Which biaxial strain in the (0001) plane gives W2Mo2TeSe7 (P3m1) the wanted minimum direct gap

The aim is to find the biaxial strain in the (0001) plane at which the minimum direct gap of W2Mo2TeSe7 (P3m1) comes to 1.78 eV, within 0.02 eV, using HSE06@PBE calculations in GPAW 26.7.0. All calculations start from structures relaxed with PBE+D3(BJ). Calculations can be carried out only at the following settings: 0, +1, +2 and +3 %.

The search starts at +2 %, which gives 1.63 eV. This is too low, and one run does not show which way to go, so a second run is made at +1 %. It gives 1.77 eV. This is within the tolerance of the target, and the search ends.